**Locating the biaxial strain in the (0001) plane that yields a desired strain normal to the plane for CdZnS2 (P3m1)**

At which biaxial strain in the (0001) plane does the strain normal to the plane of CdZnS2 (P3m1) reach 1.377 %, within 0.200 %? We answer this with PBEsol calculations in SIESTA 5.4.2. The accessible settings are restricted to -2.4, -1.2, +1.2 and +2.4 %.

At +2.4 %, the initial calculation yields −1.848 %.

−1.2 % is chosen next because the value is too low and a crystal that is stretched in a plane usually gets thinner across it. This run gives 0.899 %.

The change was in the right direction but too small. Moving further, to −2.4 %, yields 1.841 %.

Between the neighbouring settings −2.4 % and −1.2 %, the results enclose the target of 1.377 % without either falling inside the tolerance. The best available value is 1.841 %, obtained with −2.4 %. Interpolating linearly, the target would be reached at about −1.8 %.